Using r2SCAN in VASP 6.6.1, we search for the strain along [1-100] under uniaxial stress at which TaCuN2 (R-3m) has a minimum direct gap of 0.885 eV, to within 0.009 eV. Calculations are available only at -3, -2, -1 and 0 %.

We begin at 0 %, which gives 1.007 eV.

At the extreme setting the first result was too high, which leaves settings on one side only. The next run, at −2 %, gave 0.910 eV.

The last step moved in the right direction but not far enough, so the next run is at −3 %, further on. It gives 0.864 eV.

Neither −3 % nor −2 % reaches 0.885 eV within the tolerance, although the two neighbouring settings bracket it. A linear fit through both results gives about −2.5 %. The best available setting is −3 %, with 0.864 eV.